This search asks which of 8 crystals with the cubic perovskite structure has a bulk modulus of 160 GPa to within 6 GPa. Candidates are calculated one by one with r2SCAN, using the unnamed code.

Earlier calculations give the volume per atom for every candidate, as listed here.

```json
[
  {"candidate": "CsPbCl3", "volume per atom (Å³)": 36.5},
  {"candidate": "CsCaF3", "volume per atom (Å³)": 18.5},
  {"candidate": "BaSnO3", "volume per atom (Å³)": 14.1},
  {"candidate": "KMgF3", "volume per atom (Å³)": 12.6},
  {"candidate": "CsHgBr3", "volume per atom (Å³)": 35.1},
  {"candidate": "PbTiO3", "volume per atom (Å³)": 12.2},
  {"candidate": "CsPbI3", "volume per atom (Å³)": 50.8},
  {"candidate": "BaZrO3", "volume per atom (Å³)": 14.9}
]
```

Earlier results for crystals with the cubic perovskite structure show that those with a larger volume per atom mostly have a lower bulk modulus. This guides the choice of candidates. For CsPbCl3, the first candidate, the bulk modulus is 25 GPa. Since the value is too low, we move to PbTiO3, which has a smaller volume per atom (12.2 Å³). The result is 193 GPa. A linear estimate from the last two results places the target near a volume per atom of 17.0 Å³. The closest remaining candidate is CsCaF3, with 18.5 Å³. It gives 55 GPa. From the last two results, a linear estimate suggests a volume per atom of about 13.7 Å³. We take BaSnO3, the nearest remaining crystal at 14.1 Å³, and get 158 GPa. So this is the crystal that matches the target of 160 GPa, and the search ends.